Task: among 11 crystals that contain zirconium, identify one whose effective hole mass is 0.603 mₑ to within 0.040 mₑ. The effective hole mass is obtained with r2SCAN+rVV10 calculations in VASP 6.6.1, one crystal at a time. The geometries used here come from relaxations with PBE.

Earlier calculations give the band gap of each candidate, listed below.

```
candidate      structure  band gap (eV)
ZrTiPb2O6           Amm2           2.67
ZrTiPb2O6           P4mm           2.15
Sc2ZrPbO6         Pmn2_1           3.45
ZrTi3S6O2           Amm2           0.34
Ba3ZrSn2O9        P4/mmm           1.83
Zr2TiSnS8           C2/c           0.32
ZrHfSnO6            P3m1           2.97
Zr5SiN8            F-43m           1.06
Zr2Rh2BiSb           R3m           1.17
ZrHfSn2Pb4O12       Amm2           2.72
ZrTi3S2O6           C2/m           0.41
```

Among crystals that contain zirconium, a larger band gap has mostly gone with a larger effective hole mass in earlier results, and we use this to choose.

Starting with ZrHfSn2Pb4O12, the calculated effective hole mass is 0.699 mₑ. The value is too high. Moving to a smaller band gap, ZrTiPb2O6 (P4mm) (2.15 eV) gives 0.578 mₑ. That matches the target within the tolerance, and the search is complete after two runs.